This entry searches for the biaxial strain in the (0001) plane at which the density of CsRe2BiO8 (P-3m1) is 5.293 g/cm³, allowing 0.010 g/cm³. PBEsol calculations in VASP supply the values. The calculations can be set up at -3, -1.5, 0, +1.5 and +3 %, and at no other settings.

The first run, at 0 %, gives 5.355 g/cm³.

The value so far is too high. Since stretching a crystal usually lowers its density, the next run moves to +3 %, which gives 5.217 g/cm³.

Linearly, the last two runs point to about +1.3 %. The run at +1.5 %, as close as the settings allow, gives 5.287 g/cm³.

The target of 5.293 g/cm³ is now met within the tolerance, so the search ends after three runs.